For Fe5Co3 (C2/m), the question is which biaxial strain in the (001) plane gives a density of 8.433 g/cm³ within 0.020 g/cm³. Each run is an MEAM calculation in LAMMPS. The answer is limited to the computed settings, which are -2.4, -1.2, 0, +1.2 and +2.4 %.

The search begins at 0 % with a result of 8.225 g/cm³. So far the value is too low. It is known that stretching a crystal usually lowers its density. Accordingly -2.4 % is tried next and yields 8.438 g/cm³. This value is close enough to 8.433 g/cm³, so no further runs are needed. Total: two runs.